We determine the biaxial strain in the (001) plane at which the density of TbYNi4 (F-43m) reaches 8.649 g/cm³, within 0.020 g/cm³, using PET-OMat-S calculations in UPET. Calculations are available only at -2, 0, +1 and +2 %.

At 0 %, the first calculation yields 8.722 g/cm³. The value so far is too high. Since stretching a crystal usually lowers its density, the next run used +2 %, which gave 8.574 g/cm³. The linear estimate from the last two runs places the target near +1.0 %. We run at +1 %, the closest available setting, and obtain 8.648 g/cm³. This result lies within the tolerance, which ends the search after three runs.